HC5SIO (P2_1/c), minimum direct gap. Want 0.96 eV, within 0.05 eV. Will scan pressure. HSE06+D3(BJ) calculations in the unnamed code. We can compute at 0, 1.5, 3, 4.5 and 6 GPa and at no other settings.

Run 1, at 0 GPa, gives 1.79 eV. The value from the first run was too high. That run was already at an end of the available settings. So the search moves to the one side left. Next is 3 GPa, with 1.14 eV. From a straight line through the last two results: about 3.8 GPa. Nearest setting, 4.5 GPa, gives 0.95 eV. This meets the target of 0.96 eV. Done after three runs.

The runs above, listed in order:

| pressure (GPa) | minimum direct gap (eV) |
|---|---|
| 0 | 1.79 |
| 3 | 1.14 |
| 4.5 | 0.95 |